# The biaxial strain in the (0001) plane at which Al2O3 (R-3c) reaches a chosen minimum direct gap

For Al2O3 (R-3c), the minimum direct gap is to be brought to 6.14 eV, within 0.04 eV, by choosing the biaxial strain in the (0001) plane. Calculations with LDA in CP2K at different settings settle the question. Calculations are available only at 0, +0.8, +1.6 and +2.4 %, so the answer has to be chosen from among these settings.

At 0 %, the first run gives a value of 6.39 eV. We started at one end of the available settings, and the value there is too high. Only the settings on the opposite side can help, so the next run uses +1.6 % and yields 5.88 eV. Drawing a straight line through the last two results, we expect the target near +0.78 %. We therefore run at +0.8 %, the closest available setting, and obtain 6.13 eV. That is close enough to the target, and the search is complete after three runs.